Finding the strain along [1-100] under uniaxial stress that gives Ti (P6/mmm) a chosen product of resistivity and mean free path

At which strain along [1-100] under uniaxial stress does the product of resistivity and mean free path of Ti (P6/mmm) come to 13.72 ×10⁻¹⁶ Ω m², within 0.01 ×10⁻¹⁶ Ω m²? Calculations with PBEsol in the unnamed plane-wave code answer this. Runs are available only at the following settings: -1, -0.5, 0, +0.5 and +1 %.

At 0 %, the starting point, the result is 13.93 ×10⁻¹⁶ Ω m². Since the result lies above the target and one run says nothing about the trend, a second run is made at +1 %. It yields 14.71 ×10⁻¹⁶ Ω m². A linear estimate from the last two runs points to about -0.27 %. The run is made at -0.5 %, the nearest available setting, and yields 13.72 ×10⁻¹⁶ Ω m². That falls within the tolerance, which completes the search in three runs.

The table below lists all of these runs in the order in which they were made.

| strain (%) | resistivity × mean free path (×10⁻¹⁶ Ω m²) |
|---|---|
| 0 | 13.93 |
| 1 | 14.71 |
| -0.5 | 13.72 |